We want to find, among 14 tin-doped crystals, one whose substitution energy is 1.00 eV to within 0.09 eV. Each candidate is calculated in turn with PBE+D3(BJ) in VASP 6.6.1.

The table below collects the change in volume per atom for every candidate, taken from earlier calculations.

\begin{tabular}{lrrr}
\hline
candidate & crystal structure & defect & change in volume (\%) \\
\hline
SbBr3 & R-3 & Sn-doped, cell of 32 atoms & -0.502 \\
Sb4SeS5 & Cm & Sn-doped, cell of 30 atoms & -0.492 \\
GaTe & P6\_3/mmc & Sn-doped, cell of 32 atoms & 0.928 \\
Al2SeS & P-6m2 & Sn-doped, cell of 32 atoms & 0.511 \\
RhAsI & P3m1 & Sn-doped, cell of 27 atoms & 1.661 \\
Bi2Sb2Te5Se & Cm & Sn-doped, cell of 30 atoms & -0.985 \\
In4TeSe2S & P3m1 & Sn-doped, cell of 32 atoms & 0.567 \\
TiBr3 & P6\_3/mcm & Sn-doped, cell of 24 atoms & 9.077 \\
TaBiS4 & P-6m2 & Sn-doped, cell of 24 atoms & -1.833 \\
Al2Cu2Bi2S3Cl8 & P6\_3/m & Sn-doped, cell of 34 atoms & -0.214 \\
Al4TeSeS2 & P3m1 & Sn-doped, cell of 32 atoms & -0.346 \\
BiSbS2I2 & Pmc2\_1 & Sn-doped, cell of 24 atoms & -0.385 \\
Bi2Sb2Te3S3 & R3m & Sn-doped, cell of 30 atoms & -1.091 \\
HfSeS & P-3m1 & Sn-doped, cell of 36 atoms & 0.932 \\
\hline
\end{tabular}

To pick candidates, we rely on what earlier results for tin-doped crystals show: those with a larger change in volume per atom mostly also have a higher substitution energy.

A first calculation for Sn-doped Bi2Sb2Te5Se gives a substitution energy of 0.06 eV.

Below target. A candidate with a larger change in volume per atom is taken: Sn-doped HfSeS, change in volume per atom = 0.932 %, giving 3.54 eV.

Fitting a straight line through the two most recent results gives a change in volume per atom of about -0.467 %, and the nearest remaining candidate, Sn-doped Sb4SeS5 at -0.492 %, yields -0.19 eV.

Drawing a straight line through the two latest results suggests a change in volume per atom of roughly -0.038 %. The closest remaining crystal is Sn-doped Al2Cu2Bi2S3Cl8, at -0.214 %, which yields 0.08 eV.

Below target. The next choice is Sn-doped GaTe, with a larger change in volume per atom of 0.928 %. Its result is 0.94 eV.

This is the crystal we were looking for, so the search ends here, after five runs.